We run VASP with PBEsol on Li4AgF5 (C2/m) and change the biaxial strain in the (001) plane until the mean nearest-neighbour distance lands on 2.0001 Å, within 0.0010 Å. The settings we can actually compute are -1.5, -0.75, 0, +0.75 and +1.5 %, and that is the full list.

Running first at 0 %, we get 1.9964 Å. Right now we are too low. Here the physics helps: stretching a crystal usually moves its atoms apart. That points us to +0.75 %, which gives 2.0026 Å. No setting does the job. The neighbours 0 % and +0.75 % bracket 2.0001 Å, but both miss the tolerance. Of the two, +0.75 % gets nearest, with 2.0026 Å. Interpolating linearly between them, we would hit 2.0001 Å at about +0.45 %.